A target band gap of 3.555 eV for K2Te (antifluorite), within 0.004 eV, is approached by varying the shear strain between [001] and [110], with each run computed using B3PW91 in PySCF. The crystal structures had been relaxed beforehand with LDA. The search was confined to the discrete settings 0, +2.25, +4.5 and +6.75 %.

At 0 %, a value of 3.605 eV is obtained.

The value from the first run at an extreme setting was found to be too high, which left settings on one side only. +2.25 % was taken next and gave 3.583 eV.

The target is estimated at roughly +5.1 % by a straight line through the last two points. The calculation is performed at the nearest available setting, +4.5 %, giving 3.553 eV.

The result falls within the tolerance, and the search was terminated at this point.